This section determines which biaxial strain in the (001) plane brings the volume per atom of Cu2GePbS4 (I-4) to 21.92 Å³ within 0.03 Å³, using r2SCAN in the unnamed plane-wave code. Calculations are available only at -2.4, -1.2, 0, +1.2 and +2.4 %.

At 0 %, the starting point, the value is 21.75 Å³. So far the value is too low. It is known that stretching a crystal usually gives it more volume. The next run accordingly used +1.2 % and obtained 21.90 Å³. The value falls within the tolerance, which ends the search after two runs.